### The volume per atom of TaN (rock salt) as a function of pressure: search for the target value

For TaN (rock salt), the pressure giving a volume per atom of 10.55 Å³ within 0.01 Å³ is located with optB88-vdW calculations in Quantum ESPRESSO 7.5. Only 0, 2.5, 5 and 7.5 GPa are supported as settings for new runs.

The first run, at 5 GPa, gives 10.62 Å³.

It is known that pressure lowers the volume per atom. With the current value too high, 7.5 GPa was therefore chosen next, and 10.55 Å³ was obtained.

This result lies within the tolerance of the target value, so no further runs were made.